The share of P replaced by As required for a target longitudinal speed of sound of Cd2SiGeP4 (I-4)

For Cd2SiGeP4 (I-4), the share of P replaced by As is sought at which the longitudinal speed of sound comes to 4.841 km/s within 0.050 km/s. The runs use PBEsol in the unnamed plane-wave code. Calculations are available only at the following settings: 0, 25, 50, 75 and 100 %.

The search begins at 100 %, with a result of 4.424 km/s. A value that is too low at an extreme setting leaves one direction open. The search moves to 50 %, which gives 4.872 km/s.

The target of 4.841 km/s is thus met within the tolerance, and the search stops here. Exactly 4.841 km/s would follow at about 53.5 %, by interpolation between the runs.